This record addresses the following question: which of 11 crystals that contain scandium has an effective hole mass of 0.487 mₑ, within 0.070 mₑ? The effective hole mass is calculated for one candidate at a time with PBEsol in SIESTA.

Values of band gap from earlier calculations are available for all candidates and are shown here.

| candidate | structure | band gap (eV) |
|---|---|---|
| Sc2ZnS4 | spinel | 0.4 |
| ScH2F | P4/mmm | 2.0 |
| ScAl7N8 | P3m1 | 2.9 |
| ScAl3O6 | Cm | 4.2 |
| ScAl2GaN4 | P4mm | 0.7 |
| Sc2AlInO6 | Cm | 3.5 |
| YSc2InN4 | C2/m | 0.8 |
| Sc3GaN4 | C2/m | 0.5 |
| NaScTeS | R3m | 0.5 |
| KScHf2O6 | I-42m | 3.2 |
| ScIn3Cd2O8 | R-3m | 1.4 |

The choice of candidate is guided by earlier results for crystals that contain scandium: where the band gap is larger, the effective hole mass is mostly larger as well.

Sc2AlInO6 is taken first. Its effective hole mass comes out as 2.157 mₑ. As the result exceeds the target, the next candidate should have a smaller band gap. Sc2ZnS4, with 0.4 eV, yields 0.404 mₑ. This result is too low. A crystal with a larger band gap is therefore next. This is Sc3GaN4, with a band gap of 0.5 eV. It gives 0.460 mₑ. The search therefore ends with this crystal, having required three runs in total.